# Zn2CrFe (P4/mmm): adjusting strain along [001] under uniaxial stress to obtain a required uniaxial stress

The uniaxial stress of Zn2CrFe (P4/mmm) is to be brought to 0.426 GPa, within 0.080 GPa, by adjusting the strain along [001] under uniaxial stress. All runs use PBE in VASP. Only the settings -1.6, -0.8, +0.8 and +1.6 % are accessible to the calculations.

Starting at -0.8 %, the value obtained is -0.391 GPa. At this stage the result is too low. It is known that more stretching needs more tensile stress. The search therefore moves to +0.8 %, where the value is 0.384 GPa. This lies within the tolerance, and the search ends here.